**A search through crystals that contain magnesium for a wanted minimum direct gap**

Which of 13 crystals that contain magnesium has a minimum direct gap of 1.25 eV, within 0.20 eV? To answer this, the minimum direct gap was calculated one candidate at a time using HSE06 in VASP 6.6.1. Before these calculations, the structures of the crystals had been relaxed with a different method, r2SCAN.

The following table gives the mean atomic mass of each candidate, which was known before the search.

```json
[
  {"candidate": "MgCdGe2O4", "structure": "P4mm", "mean atomic mass (u)": 43},
  {"candidate": "MgAl2C2", "structure": "P-3m1", "mean atomic mass (u)": 20},
  {"candidate": "Mg4CdSe2S3", "structure": "R3m", "mean atomic mass (u)": 46},
  {"candidate": "Mg3Zn3Te5S", "structure": "P3m1", "mean atomic mass (u)": 78},
  {"candidate": "KMgBiH6", "structure": "P3m1", "mean atomic mass (u)": 31},
  {"candidate": "MgPb2Se2S", "structure": "P3m1", "mean atomic mass (u)": 105},
  {"candidate": "MgSiAs2", "structure": "I-42d", "mean atomic mass (u)": 51},
  {"candidate": "CaMgO2", "structure": "Pmmn", "mean atomic mass (u)": 24},
  {"candidate": "MgO", "structure": "R-3m", "mean atomic mass (u)": 20},
  {"candidate": "Mg2ZnN2", "structure": "P-3m1", "mean atomic mass (u)": 28},
  {"candidate": "Mg3ZnSe4", "structure": "P-43m", "mean atomic mass (u)": 57},
  {"candidate": "MgZn3Se2S2", "structure": "P3m1", "mean atomic mass (u)": 55},
  {"candidate": "MgZnTe2", "structure": "P3m1", "mean atomic mass (u)": 86}
]
```

Earlier results for crystals that contain magnesium show that those with a higher mean atomic mass mostly have a smaller minimum direct gap, and this trend was used to guide the choice of candidates. I started with Mg3Zn3Te5S, and its minimum direct gap comes out as 2.18 eV. Since the result is too high, I chose a crystal with a higher mean atomic mass next, namely MgZnTe2 (86 u), and it gives 2.24 eV. The value for MgZnTe2 moved away from the target instead of toward it, so the mean atomic mass is not the whole story, and further candidates were tried. Because the last result is too high, MgPb2Se2S was taken next, as its mean atomic mass of 105 u is higher, and the calculation gives 1.20 eV. This meets the target of 1.25 eV within the tolerance, so the search ends with this crystal after three runs.